The electron mean free path at 300 K of CuSn (NiAs type) should come to 17.8 nm, within 0.1 nm. Runs with PBEsol in the unnamed plane-wave code search for the biaxial strain in the (0001) plane that gives it. Settings are limited to -2.4, -1.2, 0, +1.2 and +2.4 %.

At 0 %, the first run gives 17.0 nm. This is below the target. With a single run the direction is unclear, so +2.4 % is tried next: 14.5 nm.

From the last two runs, a straight line points to about -0.8 %. Running at the nearest setting, -1.2 %, gives 17.8 nm. With this result inside the tolerance, the search is complete.